## Finding the biaxial strain in its plane that gives ZrHfS4 (single layer) a chosen ionisation energy

For ZrHfS4 (single layer), we search for the biaxial strain in its plane that brings the ionisation energy to 6.59 eV, accepting any result within 0.02 eV. All runs use PW91 in SIESTA. Before these calculations, all structures were relaxed with a different method, r2SCAN. Runs are available at -3, -1.5, 0, +1.5 and +3 % and at no other settings.

At 0 %, the starting point, the calculation yields 6.49 eV.

The result is too low, but a single run says nothing about which way to go. A second run at +3 % gives 6.66 eV.

At +1.5 %, the available setting closest to the linear estimate of +1.8 % from the last two runs, the result is 6.59 eV.

The result is close enough to the target of 6.59 eV, and no further runs are needed.